Finding the pressure that gives Ti3SiC2 (P6_3/mmc) a chosen density

For Ti3SiC2 (P6_3/mmc), the question is which pressure brings the density to 4.57 g/cm³ within 0.01 g/cm³. Calculations with r2SCAN in VASP were used to find out. The calculations were limited to the settings 0, 1.5, 3 and 6 GPa. Any answer therefore refers to one of these values rather than to a point in between.

The first run, at 6 GPa, gives 4.63 g/cm³.

It is known that pressure raises the density. As the result up to this point was too high, this pointed towards 3 GPa, which gave 4.57 g/cm³.

As this falls within the tolerance, no further runs were needed.